Using VASP 6.6.1 with PBEsol, we search for the strain along [010] under uniaxial stress at which CaTiCd4Sb4 (P2/m) reaches a mean nearest-neighbour distance of 2.896 Å, within 0.001 Å. Calculations are available only at the following settings: -2.4, -1.2, 0, +1.2 and +2.4 %.

A first run at +2.4 % yields 2.900 Å. The value so far is too high. Since stretching a crystal usually moves its atoms apart, the next setting should lie on the side this indicates, so we try 0 %. It gives 2.893 Å. From a straight line through the two most recent results, the target lies at about +1.0 %. So the next run is at +1.2 %, the nearest available setting. It gives 2.896 Å. The search therefore ends after three runs, since the result is within the tolerance.